**Finding the biaxial strain in the (001) plane that gives InTe (C2/m) a target volume per atom**

The goal is the biaxial strain in the (001) plane that brings the volume per atom of InTe (C2/m) to 31.074 Å³, within 0.020 Å³. We calculate with PBE+D3(BJ) in CP2K 2026.2. For this question, the data set offers runs at -4.5, -3, -1.5 and 0 % and nowhere else.

The search begins at 0 %, which gives 31.021 Å³.
A value that is too low at the outermost setting leaves only one direction open. The search therefore tries -1.5 % next and obtains 31.116 Å³.
Between -1.5 % and 0 % the result passes the target of 31.074 Å³, but both values stay outside the tolerance and no further setting is available. The best result is 31.116 Å³, at -1.5 %. A straight line through the two results reaches the target at about -0.8 %.